## Finding the strain along [1-100] under uniaxial stress that gives GaIn3Se4 (P3m1) a wanted band gap

Here we search for the strain along [1-100] under uniaxial stress that gives GaIn3Se4 (P3m1) a band gap of 0.400 eV, within 0.020 eV, using PBE+D3(BJ) in VASP. Keep in mind that runs can be done at -2.4, -1.2, 0, +1.2 and +2.4 % and nowhere in between.

A first run at 0 % gives 0.318 eV.

That is too low, and one run does not show which way to go, so we try -1.2 %. It gives 0.393 eV.

The result is within the tolerance, so no more runs are needed. The search took two runs.